The aim is to find the strain along [11-20] under uniaxial stress at which HfSnS4 (P-3m1) has a transverse strain of 0.288 %, within 0.030 %. The runs use rev-vdW-DF2 in VASP 6.6.1. Runs can be made at -1.6, -0.8, +0.8 and +1.6 % only.

At -0.8 %, the first result is 0.121 %.
So far the value was too low. The search moved to -1.6 % because a crystal that is stretched in one direction usually shrinks across it. This run gave 0.284 %.
The result lies within the tolerance. No further runs were needed.